The minimum direct gap as a selection criterion for crystals that contain aluminium

This experiment searches 13 crystals that contain aluminium for a minimum direct gap of 4.0 eV, allowing 0.2 eV either way. Each candidate is calculated separately with HLE17, using VASP. Structural relaxation was not part of these runs. It had been done before, with r2SCAN. Known values of the mean atomic mass for the candidates are as follows.

| candidate | structure | mean atomic mass (u) |
|---|---|---|
| AlInSbAs | P3m1 | 84.62 |
| LaAlS3 | cubic perovskite | 52.41 |
| Al3B2As3P2 | R3m | 38.93 |
| Al4C3 | R-3m | 20.57 |
| Al4AsP3 | Amm2 | 34.47 |
| Al3GaInAs5 | R3m | 64.01 |
| Al3Ga2As4P | Imm2 | 55.11 |
| AlN | P4_2/mnm | 20.49 |
| AlIn2SbAs2 | Cm | 88.04 |
| Sc2AlIn2N5 | R-3m | 41.66 |
| TaAlPt | half-Heusler | 134.34 |
| LaAlO3 | cubic perovskite | 42.78 |
| Al2CuAuS4 | I-4 | 55.34 |

Among crystals that contain aluminium, a higher mean atomic mass has mostly gone together with a smaller minimum direct gap in earlier results. The search uses this as a guide. We start with Al3Ga2As4P. Its minimum direct gap comes out as 1.7 eV. Because the last result falls short of the target, AlN is taken next for its lower mean atomic mass of 20.49 u. Its result is 4.6 eV. Joining the last two results by a straight line gives a mean atomic mass of roughly 27.65 u for the target. The nearest candidate left is Al4AsP3 (34.47 u), and it gives 2.6 eV. The straight line through the two latest results reaches the target at a mean atomic mass near 24.68 u, so Al4C3, at 20.57 u the nearest remaining choice, is calculated next. It gives 2.7 eV. The search ends here without a match. From the results so far and the rule that guided the search, the wanted crystal should have a mean atomic mass between 20.49 u and 20.57 u, but none of the untried candidates falls in that range. The closest result was that of AlN, with 4.6 eV.